Which of 15 crystals that contain lead has a formation energy of 0.4519 eV/atom, within 0.1000 eV/atom? To find out, I calculated the formation energy of the candidates one at a time with SevenNet-l3i5 in SevenNet.

As a starting point, here are the volumes per atom of the candidates from earlier calculations.

| candidate | structure | volume per atom (Å³) |
|---|---|---|
| Sr3Zr2PbO9 | P4/mmm | 15.09 |
| Pb3TeSeS | P3m1 | 30.74 |
| VPb3 | Pm-3n | 27.08 |
| ZnPbTe2 | R-3m | 29.39 |
| Cu5AgPb2 | Amm2 | 16.86 |
| MgPb2TeO6 | Fm-3m | 13.16 |
| TiPbSeO2 | P4/mmm | 16.72 |
| Li2PbTeO6 | R3 | 11.43 |
| Zn2GePbO6 | R3 | 11.47 |
| Nb6PbS16 | Amm2 | 23.23 |
| ErZnPb | half-Heusler | 24.44 |
| HfNbPb2O6 | R3m | 14.28 |
| SnPbSO2 | Amm2 | 17.43 |
| Tl2CuPb2O6 | I4/mmm | 15.50 |
| CdPbF4 | P4/mmm | 15.83 |

Among crystals that contain lead, a larger volume per atom has mostly gone together with a higher formation energy in earlier results, and this guided the search.

The first candidate was MgPb2TeO6, for which the formation energy came out as -1.4462 eV/atom.

The result being too low, the next candidate was VPb3, which has a larger volume per atom (27.08 Å³). It gave 0.4580 eV/atom.

This is the crystal sought. The search took two runs in total.